**Finding the pressure at which LiNbO3 (R-3c) reaches a target density**

For LiNbO3 (R-3c), a density of 4.79 g/cm³ is wanted, within 0.02 g/cm³. The pressure that gives it is found from PBEsol calculations in Quantum ESPRESSO. Only the settings 0, 4, 8, 12 and 16 GPa are available for runs.

A first run at 0 GPa gives 4.64 g/cm³.
The present value is too low. The side to search is set by a known relation: pressure raises the density. Accordingly 4 GPa is used. It yields 4.75 g/cm³.
The last change helped, but not enough. So the search goes further, to 12 GPa. There, 4.96 g/cm³ is found.
The target lies between the results at 4 GPa and 12 GPa. So 8 GPa is tried next, between them. It gives 4.86 g/cm³.
No setting meets the tolerance. The target of 4.79 g/cm³ lies between the results of 4 GPa and 8 GPa, which are neighbours among the available settings. Neither result is close enough. The nearest is obtained with 4 GPa, at 4.75 g/cm³. A straight line between the two results reaches the target at about 5.5 GPa.